This section looks for the share of Te replaced by Se that gives WMoTe4 (single layer) a mean nearest-neighbour distance of 2.585 Å, allowing a tolerance of 0.008 Å. The calculations were carried out with PET-OMat-S in UPET 0.3.1. Because the available runs cover just 0, 12.5, 62.5, 87.5 and 100 %, the question can only be answered to the resolution of these settings.

A first run was made at 87.5 %, and the result is 2.572 Å.

The result is too low, and a second point is needed to know which way to go. At 62.5 % the value is 2.610 Å. None of the available settings met the tolerance. The target, 2.585 Å, lies between the results for 62.5 % and 87.5 %, two neighbouring settings, and 87.5 % comes closest with 2.572 Å. Drawing a straight line between the two results gives an estimate of about 79 % for the target.